At which biaxial strain in the (0001) plane does the in-plane stress of HfSnSe3S (P3m1) come to -4.633 GPa, within 0.400 GPa? I used PBE+D3(BJ) calculations in GPAW 26.7.0 to find out. The answer has to come from runs at -3, -1.5, +1.5 and +3 %, as I cannot run at any other setting.

A first calculation at +1.5 % gives 1.962 GPa. The current value is too high. From physics, more stretching needs more tensile stress. The next setting is therefore -3 %, and there the value is -4.828 GPa. With this result the search is finished, after two runs in total. Between the runs, an interpolation puts exactly -4.633 GPa at about -2.87 %.